### Which of the crystals of three elements has the wanted minimum direct gap

Using VASP with r2SCAN, the minimum direct gap is calculated for one of 10 crystals of three elements after another, until one comes within 0.10 eV of 4.27 eV. Each crystal structure had first been relaxed with PBEsol, and these calculations build on that. The table below gives the known mean atomic mass for each candidate.

```
candidate  structure  mean atomic mass (u)
ZrHf4O10        C2/m                    64
AgHF2           R-3m                    37
AgAsO2            C2                    54
Zn3SnO4         Imm2                    47
TiGeO4          Pmmm                    31
RbGaH4         I-4m2                    27
TiGeO4        I4_1/a                    31
TiSi2O6         C222                    22
BaPbO3          Imma                    79
Hf2GeN4       P2_1/m                    69
```

As a guide, earlier results show that crystals of three elements with a higher mean atomic mass mostly have a smaller minimum direct gap.

The search starts with TiSi2O6, which gives 4.74 eV.

That is too high, so the next candidate has a higher mean atomic mass: RbGaH4, with 27 u. It gives 4.35 eV.

This is the crystal that was being looked for, so the search ends here.